The search covers 11 films with (11-20) faces that contain tellurium, looking for an ionisation energy of 5.27 eV give or take 0.06 eV. Each candidate is calculated in turn, with PBE+D3(BJ) in GPAW 26.7.0. The structures used here were relaxed in advance at the PBEsol level.

Each candidate has a known band gap from earlier calculations. They are as follows.

| candidate | crystal structure | film | band gap (eV) |
|---|---|---|---|
| MgTe(11-20) | wurtzite | 11.4 Å | 2.708 |
| InAuTe2(11-20) | P3m1 | 9.1 Å | 0.894 |
| MgCdTeS(11-20) | P3m1 | 8.6 Å | 1.952 |
| CdTe(11-20) | wurtzite | 6.9 Å | 1.863 |
| GaAgTeSe(11-20) | P3m1 | 3.8 Å | 1.764 |
| ZnCdTeSe(11-20) | P3m1 | 8.5 Å | 1.619 |
| LiInTe2(11-20) | P3m1 | 9.0 Å | 1.135 |
| LiSbTe2(11-20) | R-3m | 4.3 Å | 1.220 |
| Al2TeC(11-20) | R3m | 9.1 Å | 0.462 |
| MgZnTe2(11-20) | P3m1 | 8.8 Å | 2.301 |
| MgZn2Te3(11-20) | P3m1 | 8.7 Å | 2.066 |

Earlier results suggest a rule for films with (11-20) faces that contain tellurium. Those with a larger band gap mostly show a higher ionisation energy, and the next candidate is picked accordingly. The first candidate is CdTe(11-20), with an ionisation energy of 5.45 eV. Above the target, so the search moves to a smaller band gap. ZnCdTeSe(11-20), with 1.619 eV, gives 5.44 eV. Too high. The next candidate should have a smaller band gap, so LiSbTe2(11-20) (1.220 eV) is tried. It gives 4.38 eV. The search has come to an end with no match for 5.27 eV. Judging by the results and the rule behind the search, the band gap ought to be between 1.220 eV and 1.619 eV. None of the untried candidates sits in that band. Of those tried, ZnCdTeSe(11-20) was nearest, with 5.44 eV.